Which of 11 crystals that contain aluminium has an elastic constant C11 of 127.0 GPa, within 10.0 GPa? I calculate the elastic constant C11 one candidate at a time with MACE-MPA-0 in MACE 0.3.16.

Earlier calculations give the formation energy of each candidate:

<table>
<tr><th>candidate</th><th>formation energy (eV/atom)</th></tr>
<tr><td>AlSbP2 (R3m)</td><td>-0.1196</td></tr>
<tr><td>AlGaRu2 (P4/mmm)</td><td>-0.4832</td></tr>
<tr><td>Al3Ag (Cu3Au type)</td><td>0.0376</td></tr>
<tr><td>NbAl5Pt2 (I4/mmm)</td><td>-0.6761</td></tr>
<tr><td>Mg2AlIn3O8 (R-3m)</td><td>-2.2517</td></tr>
<tr><td>Ti4Al2CO (P-3m1)</td><td>-1.1115</td></tr>
<tr><td>Al6GaBAs8 (P3m1)</td><td>-0.3150</td></tr>
<tr><td>Al6As3P2N (P3m1)</td><td>-0.5200</td></tr>
<tr><td>Al5CoRu4 (P4/mmm)</td><td>-0.6521</td></tr>
<tr><td>Al3Ga4InSb8 (P3m1)</td><td>-0.1615</td></tr>
<tr><td>TaAlCoAg (F-43m)</td><td>0.0426</td></tr>
</table>

Earlier results for crystals that contain aluminium show that those with a higher formation energy mostly have a lower elastic constant C11. I use this to guide the choice. My first run is for Al3Ag. The elastic constant C11 is 112.0 GPa. Below the target, so the next candidate should have a lower formation energy. AlSbP2, at -0.1196 eV/atom, gives 69.3 GPa. The run for AlSbP2 goes against the tendency. Other factors besides the formation energy matter. Since the value falls short, I move to a lower formation energy and choose AlGaRu2 (-0.4832 eV/atom). The result is 335.2 GPa. Fitting a straight line to the last two results gives a formation energy of about -0.1985 eV/atom. The nearest candidate left is Al3Ga4InSb8, at -0.1615 eV/atom, which gives 83.4 GPa. A linear estimate places the target at about -0.2172 eV/atom in formation energy. Among the remaining crystals, Al6GaBAs8 (-0.3150 eV/atom) is nearest. Its result is 123.7 GPa. The result is close enough to 127.0 GPa. I take this crystal as the answer.